## Finding the biaxial strain in the (001) plane at which ZnTe (zinc blende) reaches a target density

Question: at which biaxial strain in the (001) plane does the density of ZnTe (zinc blende) reach 5.890 g/cm³, within 0.020 g/cm³? Calculations with PET-MAD-S 1.6+D3(BJ) in UPET answer it. Runs are possible only at -3.6, -2.4, -1.2 and 0 %.

A run at 0 % opens the search with 5.726 g/cm³.
With the value too low, the search turns to -2.4 %, because stretching a crystal usually lowers its density. The run gives 5.849 g/cm³.
A straight line through the last two results puts the target at roughly -3.2 %. At -3.6 %, the nearest setting available, the value is 5.924 g/cm³.
The target, 5.890 g/cm³, falls between two neighbouring settings, -3.6 % and -2.4 %. Neither result lies within the tolerance, so no setting fits. -3.6 % comes nearest with 5.924 g/cm³. By linear interpolation, the target corresponds to about -3.1 %.